The task is to find the strain along [111] under uniaxial stress at which Rh (fcc) has a Fermi velocity of 6.063 ×10⁵ m/s. A result within 0.010 ×10⁵ m/s counts. We use WC in FLEUR. The crystal structures were relaxed beforehand, with r2SCAN. Keep in mind that we cannot pick any setting we like. Runs exist for -1.2, 0, +1.2 and +2.4 % and nothing else.

The first run is at +2.4 %. It gives 5.843 ×10⁵ m/s. We started at the extreme setting. The value was too low. So we can only move in one direction, and 0 % comes next. It gives 6.066 ×10⁵ m/s. That is within the tolerance, so the search ends. If we interpolate between runs, the exact value of 6.063 ×10⁵ m/s falls at about +0.03 %.